Searching crystals that contain nickel for a wanted density of states near the Fermi level

Goal: a density of states near the Fermi level of 0.32 states/eV per atom, within 0.03 states/eV per atom. Candidates: 14 crystals that contain nickel. Method: LDA in VASP 6.6.1, one candidate per run. Each candidate's volume per atom has been calculated before. The values are listed below.

| candidate | structure | volume per atom (Å³) |
|---|---|---|
| NiSe | P4_2/mmc | 17.7 |
| Ti2NiPtSi4 | Pm | 14.2 |
| CrFeNi4Pt2 | Pmmm | 11.6 |
| NiPdSiGe | Pmn2_1 | 13.6 |
| NiIr2 | Immm | 12.8 |
| NiCuRu2 | P3m1 | 12.1 |
| TaAl2Ni | I-4m2 | 14.1 |
| Co5NiPd2 | P3m1 | 11.2 |
| MnCoNi2 | C2/m | 9.9 |
| CaHfNi2C2 | P-4m2 | 13.7 |
| Ni3Sn4 | C2/m | 17.0 |
| Al5Ni2Cu2Pt | P3m1 | 13.7 |
| VNiSi2Ge2 | F222 | 13.2 |
| V2NiPtSi4 | Pm | 13.6 |

Among crystals that contain nickel, earlier results link volume per atom and density of states near the Fermi level: those with a larger volume per atom mostly have a lower density of states near the Fermi level. This helps us pick.

The first candidate is V2NiPtSi4. Its density of states near the Fermi level comes out at 0.47 states/eV per atom.

This is too high. So the next crystal should have a larger volume per atom. We take Ti2NiPtSi4, with volume per atom 14.2 Å³. It gives 0.32 states/eV per atom.

The result is within the tolerance of the target. We have found the crystal.